I look among 8 crystals of space group I2_12_12_1 for one with a minimum direct gap of 2.81 eV, within 0.20 eV. Each candidate is calculated separately with HSE06 in the unnamed code.

From earlier calculations I already know the mean nearest-neighbour distance of every candidate:

```
candidate  mean nearest-neighbour distance (Å)
Zn2HgS3                                 2.4199
Zn2HgTe3                                2.7275
SbNO                                    1.9189
LiInSeS                                 2.4853
AsNO                                    1.7287
LiGaSeS                                 2.3628
PNO                                     1.5702
Zn2HgSe3                                2.5385
```

Earlier results for crystals of space group I2_12_12_1 show that those with a larger mean nearest-neighbour distance mostly have a smaller minimum direct gap. I use this to choose the next candidate.

My first calculation is for AsNO, which gives 4.70 eV. The result is above the target. I therefore choose SbNO, with a larger mean nearest-neighbour distance of 1.9189 Å, and get 2.96 eV. This is the crystal I was looking for, so the search ends after two runs.